Locating a desired value of elastic constant C13 among crystals that contain sodium

Among 13 crystals that contain sodium, a crystal with an elastic constant C13 of 90.5 GPa, within 3.0 GPa, was sought by calculating the elastic constant C13 of one candidate after another with LDA in SIESTA.

The mean nearest-neighbour distance of each candidate is known from earlier calculations and is listed in the following table.

```
candidate	structure	mean nearest-neighbour distance (Å)
NaGaSe2	I-42d	2.5096
NaTaO2	P6_3/mmc	2.1632
Na6BiSb	P-6m2	3.0646
Na3P	P6_3/mmc	2.8258
NaAlSe2	I-42d	2.4956
NaAlTe2	I-42d	2.7103
NaLiCl2	P4/mmm	2.6375
KNaSe	P4/nmm	3.0210
NaLi5Bi2	P3m1	2.7819
NaCuS	P4/nmm	2.5246
NaLiSe	P4/nmm	2.6897
NaLiTaNbO6	R3	1.9636
Na2Li2SeS	R3m	2.6534
```

Earlier results for crystals that contain sodium show that those with a larger mean nearest-neighbour distance mostly have a lower elastic constant C13, and this trend guided the choice.

1. The first candidate is NaLiCl2, whose elastic constant C13 comes out as 14.8 GPa.
2. Too low a value calls for a smaller mean nearest-neighbour distance, so NaLiTaNbO6, with 1.9636 Å, follows and gives 89.8 GPa.

This crystal is therefore the one that was sought, and the search ended there.